Screening crystals that contain magnesium for a given formation energy

We searched 11 crystals that contain magnesium for one with a formation energy of -1.89 eV/atom, to within 0.09 eV/atom. Candidates were calculated one after the other with MACE-MPA-0+D3(BJ) in MACE. Below, the candidates are listed together with their mean nearest-neighbour distance from earlier calculations.

| candidate | mean nearest-neighbour distance (Å) |
|---|---|
| MgGeN2 (R-3m) | 2.0907 |
| Mg5Zn3Se8 (R3m) | 2.6744 |
| LaMg2TaO6 (C2/m) | 2.0145 |
| MgZn3O4 (Pm-3m) | 2.1425 |
| Mg2TiGeO6 (R3) | 1.9067 |
| Mg4HfTiO8 (P222_1) | 1.9843 |
| Mg2ZnCl6 (C2/m) | 2.4802 |
| Mg5ZnO6 (Cmmm) | 2.1013 |
| Sr3MgNb2O9 (P-3m1) | 2.1486 |
| MgCdSe2 (R3m) | 2.5877 |
| Mg4NbAlO8 (I-4) | 1.8640 |

The choice is guided by earlier results for crystals that contain magnesium: those with a larger mean nearest-neighbour distance mostly also have a higher formation energy. We started with Mg4HfTiO8, which gives -3.18 eV/atom. This is too low, so the next candidate should have a larger mean nearest-neighbour distance. We chose Mg2ZnCl6, with a mean nearest-neighbour distance of 2.4802 Å, which gives -1.82 eV/atom. This crystal is the one we were looking for, and the search ends here.